The aim was to find the biaxial strain in the (100) plane at which the volume per atom of CoNiPt2 (Cmmm) reached 12.78 Å³, within 0.02 Å³. This was done with PBEsol calculations in GPAW 26.7.0. Only the settings -0.75, 0, +0.75 and +1.5 % were available for the runs.

A first run was made at 0 % and gave 12.88 Å³. The value so far was too high. Since stretching a crystal usually gives it more volume, the next run used -0.75 %, which gave 12.77 Å³. This met the target: at -0.75 %, the result was 12.77 Å³.